## Searching crystals of space group C2/c for a chosen band gap

Here the goal is a band gap of 3.306 eV, to within 0.080 eV, and the candidates are 11 crystals of space group C2/c. Using HSE06@PBE in GPAW, we calculate them one at a time. The structures themselves were not relaxed in these calculations. That step had been done earlier with PBE. Here is the known mean atomic mass for each candidate:

```
candidate  mean atomic mass (u)
BaC2                         54
RbBiO2                       82
SnO2                         50
ZnGeO3                       37
NaMgBO3                      18
Na2LiAgO2                    32
Nb2O5                        38
Cd2P3Cl                      59
Ag2PbO2                      91
Ga2Ge2O7                     36
AuSbO4                       64
```

For crystals of space group C2/c, earlier results show that mean atomic mass and band gap tend to move in opposite directions: a higher mean atomic mass mostly means a smaller band gap. We use this to pick the next candidate. The first candidate is ZnGeO3, with a band gap of 4.040 eV. The result is above the target, so we turn to a crystal with a higher mean atomic mass, namely BaC2 (54 u), which gives 3.320 eV. This is the crystal we were looking for.